For Ge2Sn4Te3Se3 (P2/m), the pressure is varied until the volume per atom comes to 26.881 Å³ within 0.100 Å³. Method: PBEsol, program: GPAW 26.7.0. Only the settings 0, 2, 4 and 8 GPa are available for calculation.

A first run at 8 GPa gives 23.960 Å³. Result so far: too low. It is known that pressure lowers the volume per atom. Accordingly, 2 GPa was run next and gave 25.969 Å³. The linear estimate is about -0.7 GPa. Nearest setting: 0 GPa. Result: 26.918 Å³. This is within the tolerance, and the search ends.